Which of these 15 crystals that contain zirconium has a minimum direct gap of 0.95 eV, within 0.20 eV? To find out, we calculate the minimum direct gap candidate by candidate, with r2SCAN in the unnamed plane-wave code. For reference, we list the formation energy of each candidate. These values come from earlier calculations.

```
candidate   structure  formation energy (eV/atom)
BaCaZr2O6       Fm-3m                       -3.49
Li4ZrCO6           C2                       -2.35
ZrHfSn2O6         R3m                       -2.68
Cs2ZrF6         Fm-3m                       -3.66
Zr3Sn3P5N3        P-6                       -0.39
BaSrZr2O6         R3m                       -3.57
Sr6ZrO8         Fm-3m                       -3.17
Zr3GeO8          Pmmm                       -2.97
BaZrAl2O6         R32                       -3.15
ZrTiSn2O6        Pmm2                       -2.52
ZrHfGe2O8        C222                       -2.66
ZrTiO4           Pnc2                       -3.51
ZrSn3S8          R-3m                       -0.79
ZrSiO4           Cmmm                       -3.07
Zr3TiO8         I-42m                       -3.63
```

Among crystals that contain zirconium, a higher formation energy has mostly gone together with a smaller minimum direct gap in earlier results. This helps us decide which candidate to try next.

Our starting candidate is Zr3GeO8. Its minimum direct gap turns out to be 1.60 eV. Since the value is too high, the next candidate should have a higher formation energy. We take ZrHfGe2O8, with -2.66 eV/atom, which gives 3.68 eV. With ZrHfGe2O8, the value moved away from the target rather than towards it. The formation energy alone does not settle the question, so the search continues. Since the value is too high, the next candidate should have a higher formation energy. We take ZrSn3S8, with -0.79 eV/atom, which gives 1.08 eV. This is close enough to the target, so we have found the crystal in question.